The pressure at which ZrHfCl8 (P2) attains a chosen density

We ask at which pressure the density of ZrHfCl8 (P2) reaches 3.857 g/cm³, within 0.050 g/cm³, and answer this with MACE-MPA-0+D3(BJ) calculations in MACE. Runs are available at 0, 2, 4 and 8 GPa and at no other settings.

The first run, at 8 GPa, gives 4.255 g/cm³. The value so far is too high. Since pressure raises the density, the next run moved to 2 GPa, which gave 3.624 g/cm³.

Following a straight line through the two most recent runs, we expect the target around 4.2 GPa. At 4 GPa, the nearest available setting, we obtain 3.880 g/cm³. This is within the tolerance of the target value, so the search ends here after three runs.